Among 11 films that contain aluminium, I looked for one with a work function of 4.278 eV, within 0.030 eV, calculating the work function with PBEsol in VASP for one candidate at a time. Earlier calculations provide the mean nearest-neighbour distance for all of the candidates, which I list here.

| candidate | crystal structure | film | mean nearest-neighbour distance (Å) |
|---|---|---|---|
| AlRu2Ge2(001) | – | 7 Å, Ge at the surface | 2.57 |
| AlB2As3(001) | – | 8 Å, B at the surface | 2.30 |
| AlCo2Pt(110) | Pmmm | 8.5 Å | 2.49 |
| TiAl2CoNi2(010) | Amm2 | 6.2 Å | 2.43 |
| Al2CoCu3(11-20) | R-3m | 3.9 Å | 2.40 |
| Zn2Al3(001) | C2/m | 6.0 Å | 2.75 |
| Sc3Zr3Al2(111) | – | 10 Å, Zr at the surface | 2.96 |
| AlPt(001) | P2_13 | 9.8 Å | 2.54 |
| Al3Cu2(101) | I4/mmm | 10.9 Å | 2.53 |
| NbAl(010) | Cmmm | 12.9 Å | 2.77 |
| AlGa2As2N(100) | I-4m2 | 5.6 Å | 2.19 |

To choose the next candidate, I relied on earlier results for films that contain aluminium: those with a larger mean nearest-neighbour distance mostly show a smaller work function.

The search began with AlCo2Pt(110), which gave 4.968 eV. Since this exceeds the target, I turned to a crystal with a larger mean nearest-neighbour distance, namely Sc3Zr3Al2(111) (2.96 Å), and obtained 4.088 eV. The last two results, taken on a straight line, point to a mean nearest-neighbour distance of about 2.86 Å. With 2.77 Å, NbAl(010) comes nearest of the remaining candidates, and its result was 4.192 eV. A straight line through the last two results puts the target at a mean nearest-neighbour distance of about 2.61 Å. Of the candidates left, AlRu2Ge2(001) comes nearest, at 2.57 Å, and it gave 4.492 eV. From a linear estimate through the last two results, a mean nearest-neighbour distance of about 2.71 Å would be needed. The nearest candidate left was Zn2Al3(001), at 2.75 Å, giving 4.260 eV. This is the crystal I was looking for, so the search ends here.